Goal: pick, from 13 crystals of three elements, a crystal with a maximum zone-centre phonon frequency without LO shift of 291.09 cm⁻¹ within 9.00 cm⁻¹. The maximum zone-centre phonon frequency without LO shift comes from MACE-MPA-0 runs in MACE 0.3.16, one candidate at a time.

Earlier calculations give the volume per atom of each candidate, as listed below.

```
candidate,volume per atom (Å³)
MnAsS (Pnma),20.80
Ti2FeRu (P4/mmm),13.84
TiTa3Co8 (P-4m2),12.67
CaZn5O6 (P31m),13.18
TiAl2Ni (Heusler),13.77
Hg3Sb2P4 (P-43m),26.60
HfTiTe4 (P-4m2),29.02
TaNbP2 (Imm2),15.48
GaNi7P2 (I4/mmm),11.81
CoPt3Si8 (Pmmm),15.55
WMoSb2 (P-3m1),21.64
VPt2Si3 (Pmc2_1),14.47
Nb6AlPt (Pm-3),17.56
```

Within crystals of three elements, a larger volume per atom mostly means a lower maximum zone-centre phonon frequency without LO shift, as earlier results show. This trend steers the selection. First, HfTiTe4 yields 154.91 cm⁻¹. Below target. Next comes WMoSb2, with a smaller volume per atom (21.64 Å³), and the result is 99.31 cm⁻¹. WMoSb2 breaks the rule of thumb and moves the value away from the target. Other factors besides volume per atom clearly matter, so the search proceeds. To raise the value, we pick a crystal with a smaller volume per atom, GaNi7P2 at 11.81 Å³. It gives 381.18 cm⁻¹. The straight line through the two latest results hits the target near a volume per atom of 14.95 Å³. VPt2Si3, at 14.47 Å³, is the nearest remaining choice and returns 355.09 cm⁻¹. Fitting a straight line to the last two points gives a volume per atom of roughly 21.00 Å³. Of the remaining crystals, MnAsS comes closest at 20.80 Å³. It yields 290.69 cm⁻¹. The result lies within the tolerance, so this is the crystal we look for, found after five runs.